This entry determines, by PBE calculations in VASP, the pressure at which Ni2Cu3AgSn2 (R3m) attains a lattice parameter a of 4.269 Å within 0.005 Å. For this question I am restricted to runs at 0, 2.5, 5 and 10 GPa.

A first calculation at 5 GPa yields 4.317 Å. Because pressure usually shortens the lattice parameters, a value that is too high tells me which side to search. I choose 10 GPa and obtain 4.272 Å. This meets the target of 4.269 Å within the tolerance, so no further run is needed.